At which biaxial strain in the plane normal to [001] does MgTe (wurtzite) have a pressure of -0.86 GPa? We accept a deviation of 0.04 GPa. The calculations use LDA in the unnamed plane-wave code. Pick the setting from this list: +0.6, +1.2, +1.8, +2.4 and +3 %. Other values cannot be run.

Run 1 is at +0.6 %. We get -0.25 GPa.

The value so far is too high. Since stretching a crystal lowers the pressure in it, we move to +1.8 %. It gives -0.72 GPa.

A straight line through the last two points crosses the target near +2.16 %. The closest setting we can run is +2.4 %. It gives -0.94 GPa.

The search ends without a match. The results for +1.8 % and +2.4 % enclose -0.86 GPa, but both miss the tolerance. We report +2.4 %, which gives -0.94 GPa. A straight line between the two points gives roughly +2.18 %.

For reference, the table below lists the runs in the order in which they were carried out.

| strain (%) | pressure (GPa) |
|---|---|
| 0.6 | -0.25 |
| 1.8 | -0.72 |
| 2.4 | -0.94 |